Selecting a crystal from crystals that contain tungsten by its density

A density of 17.13 g/cm³, within 0.30 g/cm³, is the target. The 12 candidates are crystals that contain tungsten, and each is calculated individually with EAM in LAMMPS.

The following table lists the mean atomic mass, which is known for every candidate.

\begin{tabular}{lr}
\hline
candidate & mean atomic mass (u) \\
\hline
W5Mo3 (P4/mmm) & 150.9 \\
Ti2NiW (P4/mmm) & 84.6 \\
TaW4Mo3 (Cmmm) & 150.5 \\
W5Mo3 (P2) & 150.9 \\
TaW2Mo2 (I4/mmm) & 148.1 \\
TaW5Mo2 (I4/mmm) & 161.5 \\
TiW6 (C2/m) & 164.4 \\
W2Mo (Cmme) & 154.5 \\
Ni8W (I4/mmm) & 72.6 \\
W3Mo2 (R-3m) & 148.7 \\
TaW4 (C2/m) & 183.3 \\
ReW3 (P2/m) & 184.4 \\
\hline
\end{tabular}

Among crystals that contain tungsten, a higher mean atomic mass mostly goes with a higher density, as earlier results show. The search uses this to choose the next candidate. Beginning with W5Mo3 (P4/mmm), the calculated density is 15.77 g/cm³. A result that is too low calls for a higher mean atomic mass. The candidate TiW6 has 164.4 u. It yields 16.93 g/cm³. With this result, the target of 17.13 g/cm³ is met within the tolerance. The crystal sought has thus been found.